# Screening of sheets that contain zirconium for a target ionisation energy

Question: which of 12 sheets that contain zirconium has an ionisation energy of 6.56 eV, within 0.05 eV? The ionisation energy is calculated with rev-vdW-DF2 in CP2K, one candidate at a time. The calculations used structures previously relaxed with PBE+D3(BJ). The candidates and their band gap, taken from earlier calculations:

```
candidate            form  band gap (eV)
ZrHfN2Cl2    single layer           2.13
ZrHf2Se2S4   single layer           0.83
ZrHfSe4          2 layers           0.33
ZrHfSn2S8        2 layers           1.22
ZrHf2Se4S2       2 layers           0.48
Zr2HfS6          2 layers           1.03
ZrHf2Ti2S10  single layer           0.62
ZrHfS4           2 layers           1.06
ZrSe3        single layer           0.24
ZrHf2Se6         2 layers           0.37
ZrSnS4       single layer           0.20
ZrHf3S8          2 layers           1.11
```

Earlier results for sheets that contain zirconium show that those with a larger band gap mostly have a higher ionisation energy. This guides the choice of candidates.

The search begins with ZrHf2Se2S4, for which the calculated ionisation energy is 6.12 eV.

The value is below the target. The next candidate, ZrHfSn2S8, has a larger band gap (1.22 eV) and gives 6.82 eV.

A straight line through the previous two results gives a band gap of about 1.08 eV for the target. Next is ZrHfS4 (1.06 eV), the nearest remaining, with 6.57 eV.

This crystal satisfies the tolerance for the target value 6.56 eV, which ends the search after three runs.